### Finding the share of P replaced by As at which MoP2 (C2/m) reaches a target mean nearest-neighbour distance

The question is at what share of P replaced by As the mean nearest-neighbour distance of MoP2 (C2/m) equals 2.4465 Å, give or take 0.0080 Å. Each run is a PBEsol calculation in VASP 6.6.1. Keep in mind that runs are restricted to 0, 25, 50, 75 and 100 %.

We start at 25 % and get 2.4233 Å. That falls short of the target. A second run at 75 % should show the direction, and it gives 2.4725 Å. Drawing a straight line through the last two results gives roughly 49 %. The nearest setting we can use is 50 %, and it gives 2.4464 Å. This meets the target, and we stop.

Here are the runs from this text, listed in order.

| share replaced (%) | mean nearest-neighbour distance (Å) |
|---|---|
| 25 | 2.4233 |
| 75 | 2.4725 |
| 50 | 2.4464 |